### Determination of the pressure at which TaSbO5 (I4mm) attains a target volume per atom

The aim was to find the pressure for which the volume per atom of TaSbO5 (I4mm) equals 17.955 Å³ to within 0.060 Å³. To this end, PBEsol calculations were run with VASP 6.6.1. No runs can be carried out except at 0, 2, 4 and 8 GPa.

The starting point was 8 GPa, for which 17.439 Å³ was found.

So far the result is too low. It is known that pressure lowers the volume per atom. Accordingly, 4 GPa is chosen as the next setting, and 17.988 Å³ is obtained.

The target of 17.955 Å³ is thus met within the tolerance, and the search is ended after two runs.

The setting at which exactly 17.955 Å³ would be obtained is estimated by interpolation at about 4.24 GPa.